Runs with PET-OMAD-S+D3(BJ) in UPET 0.3.1 determine at which biaxial strain in the (001) plane the volume per atom of C (diamond) comes to 5.664 Å³, within 0.020 Å³. The settings open to calculation are -2, -1, 0, +1 and +2 %, and no others.

The search starts at 0 %, with a result of 5.564 Å³. The current value is too low. It is known that stretching a crystal usually gives it more volume. The next setting is therefore +1 %, giving 5.657 Å³. That is close enough to the target, so the search stops here.